For BaZrO3 (cubic perovskite) we search for the strain along [110] under uniaxial stress that gives a minimum direct gap of 3.13 eV within 0.01 eV. Each run is a PBEsol calculation in VASP 6.6.1. Calculations can be done at -2.4, -1.6, -0.8 and 0 %, and at no other setting.

Our first setting is 0 %. It gives 3.33 eV. With the first run at an end of the range and its value too high, there is just one side left to search. Next in line is −1.6 %, giving 3.20 eV.

A linear estimate from the last two runs points to about −2.46 %. We run at the closest available setting, −2.4 %, and get 3.12 eV. That is close enough to 3.13 eV to count, so the search ends after three runs.

All runs from the steps above are gathered here in order of execution.

| strain (%) | minimum direct gap (eV) |
|---|---|
| 0 | 3.33 |
| −1.6 | 3.20 |
| −2.4 | 3.12 |